# Locating the biaxial strain in the (001) plane that yields a desired volume per atom for K3ZnH5 (I4/mcm)

At which biaxial strain in the (001) plane does the volume per atom of K3ZnH5 (I4/mcm) reach 17.095 Å³, within 0.040 Å³? We answer this with PET-MAD-S 1.6 calculations in UPET. Only the settings -1.5, -0.75, 0, +0.75 and +1.5 % are admissible for the calculations.

A first calculation at -0.75 % returns 16.925 Å³. 0 % is chosen next because the value is too low and stretching a crystal usually gives it more volume. This run gives 17.111 Å³. The search is complete after two runs, since this value matches the target within the tolerance.